In this search, the setting that changes is the biaxial strain in the (0001) plane, and the goal is a volume per atom of 22.627 Å³ for BeTe (wurtzite), within 0.060 Å³. All runs use PET-MAD-S 1.6 in UPET. The calculations can only be carried out at a fixed set of settings, namely -1.5, -0.75, 0, +0.75 and +1.5 %.

At 0 %, the starting point, the result is 22.736 Å³. With the current result too high, physics offers a clear hint: stretching a crystal usually gives it more volume. Following that hint, the search moves to -0.75 %, which gives 22.454 Å³. The target of 22.627 Å³ falls in the gap between two neighbouring settings, -0.75 % and 0 %. Both results stay outside the tolerance, so no setting qualifies. The best available is 0 %, giving 22.736 Å³, while a straight-line estimate between the two points to about -0.29 %.